**Tuning the mean nearest-neighbour distance of ZnCdTe2 (P3m1) by biaxial strain in the (0001) plane**

For ZnCdTe2 (P3m1), the mean nearest-neighbour distance should reach 2.7356 Å, give or take 0.0004 Å. The setting varied is the biaxial strain in the (0001) plane, and each run uses CHGNet 0.3.0 in the chgnet package. Runs are available only at the following settings: -0.75, 0, +0.75 and +1.5 %.

The search starts at 0 %, which gives 2.7297 Å. At this point the value is too low. We know that stretching a crystal usually moves its atoms apart. Following that, the next choice is +1.5 %, and the result is 2.7357 Å. That is within the tolerance, so the search ends here.